Among 12 crystals of space group C2, I looked for one with an effective electron mass of 0.29 mₑ to within 0.05 mₑ. The calculations were done with PBEsol in VASP, one candidate at a time.

From earlier calculations, the band gap of each candidate is already known. Here they are:

| candidate | band gap (eV) |
|---|---|
| TiSnO4 | 2.29 |
| MgHgAs2O7 | 1.55 |
| CaZrTa2O8 | 3.53 |
| Mg2Ge2SbAs3 | 0.46 |
| HfMoO5 | 1.93 |
| AlGaCu2Se2S2 | 0.88 |
| Cu2B2Te3S | 0.75 |
| Al2GaIn4As7 | 0.32 |
| Al2Au2SeS3 | 1.60 |
| Al2In2SeS5 | 1.16 |
| Al3In2As5 | 0.95 |
| Cs2GePbO4 | 2.47 |

For crystals of space group C2, earlier results suggest that the band gap and the effective electron mass mostly rise together: a larger band gap tends to mean a larger effective electron mass. I chose the candidates with this in mind. First came Al3In2As5. Its effective electron mass came out at 0.07 mₑ. The result lies below the target. The next candidate was Al2In2SeS5, with a larger band gap of 1.16 eV, and it gave 0.11 mₑ. The linear estimate from the last two results is a band gap of about 2.10 eV. The remaining candidate nearest to that is HfMoO5, at 1.93 eV, and it gave 2.26 mₑ. A linear estimate from the last two results points to a band gap of about 1.22 eV. I took MgHgAs2O7, the nearest of those left with 1.55 eV, and got 0.31 mₑ. Since that is close enough to 0.29 mₑ, this crystal is the one the search was meant to find, and the search ends after four runs.